The target is a lattice parameter a of 3.61 Å for Ti3NbSi2Ge2 (Pmmm), with a tolerance of 0.01 Å, and the setting to be varied is the pressure. The calculations are done with r2SCAN+rVV10 in VASP. For this question, the available settings are 0, 4, 8 and 16 GPa. Runs at any setting in between cannot be made.

At 0 GPa, the first run gives a value of 3.64 Å. So far the value is too high. Since pressure usually shortens the lattice parameters, the next setting should lie on the side that corrects this, and 8 GPa was chosen. It gave 3.58 Å. A straight line through the last two results reaches the target at about 4.0 GPa. The nearest available setting is 4 GPa, which gives 3.61 Å. This is close enough to the target to end the search, which took three runs in total.